# Finding the pressure at which VHI (P6_3/mmc) reaches a set mean nearest-neighbour distance

At which pressure does the mean nearest-neighbour distance of VHI (P6_3/mmc) come to 2.102 Å? The tolerance is 0.005 Å. Runs are done with PET-OMat-S in UPET 0.3.1. The choice is limited to 0, 2, 4 and 8 GPa. Runs at other settings are not possible.

Starting point: 2 GPa. Result: 2.072 Å. The value so far is too low. It is known that pressure usually brings the atoms closer together. So the next setting is 0 GPa. It gives 2.105 Å.

This is close enough. The search is complete after two runs. Exactly 2.102 Å corresponds to about 0.18 GPa, interpolated between runs.